Which of these 16 crystals of four elements reaches a formation energy of -0.858 eV/atom? A miss of up to 0.080 eV/atom is allowed. We compute the formation energy of one candidate after another, using PBEsol in VASP.

From earlier calculations we have the volume per atom of all candidates. The table lists them.

\begin{tabular}{lrr}
\hline
candidate & structure & volume per atom (Å³) \\
\hline
SrCaMg4Sb4 & C2/m & 28.809 \\
CaPt6PbO8 & Pm-3 & 12.336 \\
CrWPO & P4/nmm & 15.817 \\
VMnPb3O8 & R3m & 14.103 \\
BaSn2PbS4 & C2/m & 26.395 \\
InSbTe2Se & Cm & 29.763 \\
AlIn2As2P & Imm2 & 25.309 \\
NiRu3Si3Ge & Pm & 13.274 \\
CeCdCuO4 & I4mm & 12.346 \\
Si2GeSnO8 & Imm2 & 9.337 \\
HfTi2W3N6 & P3m1 & 10.048 \\
Ga4SbAs2P & R3m & 23.433 \\
AuHgTeI & Pmma & 32.149 \\
Cs2KLiCl4 & P4mm & 34.542 \\
LaV2PbO5 & P4/mmm & 12.456 \\
AlGa7Sb3As5 & Cm & 24.912 \\
\hline
\end{tabular}

Among crystals of four elements, a larger volume per atom mostly goes with a higher formation energy. We use this to choose the next candidate.

Start with LaV2PbO5. The calculated formation energy is -2.277 eV/atom. This is below the target. Next comes SrCaMg4Sb4, whose volume per atom is larger: 28.809 Å³. It gives -0.734 eV/atom. Drawing a straight line through the last two results suggests a volume per atom of about 27.495 Å³. Next is BaSn2PbS4, which comes nearest with 26.395 Å³. It returns -0.878 eV/atom. That matches -0.858 eV/atom. The search ends after three runs.